Determination of the thickness of a hydrogen-capped film with (110) faces required for a given ionisation energy of Si2Sn (Imma)

For Si2Sn (Imma), the thickness of a hydrogen-capped film with (110) faces is sought at which the ionisation energy equals 4.930 eV within a tolerance of 0.050 eV. The calculations use PBE in VASP 6.6.1. At settings other than 3.9, 5.8, 7.7 and 9.7 Å, no runs could be done.

The first run, at 9.7 Å, gives 4.804 eV. The value from the first run is too low, and that run used the extreme setting. Accordingly, the search continues on the one remaining side with 5.8 Å, which gives 5.225 eV. Since the results at 5.8 Å and 9.7 Å bracket the target, a run is made at 7.7 Å, which lies between them. It yields 4.942 eV. With this value the tolerance is met, and the search is complete.